**Lattice parameter a of RuO2 (rutile) as a function of pressure**

Calculations with PET-OMat-S in UPET 0.3.1 were used to find the pressure giving RuO2 (rutile) a lattice parameter a of 4.481 Å, within 0.003 Å. Runs were possible only at the following settings: 0, 3, 6 and 9 GPa.

At 0 GPa, the first run gave 4.504 Å.

With the value so far too high, the search moved to the side indicated by the physics, because pressure usually shortens the lattice parameters. The run at 6 GPa gave 4.463 Å.

A linear estimate from the last two runs put the target at about 3.4 GPa. The run was made at 3 GPa, the nearest available, and gave 4.483 Å.

The value lay within the tolerance, which ended the search.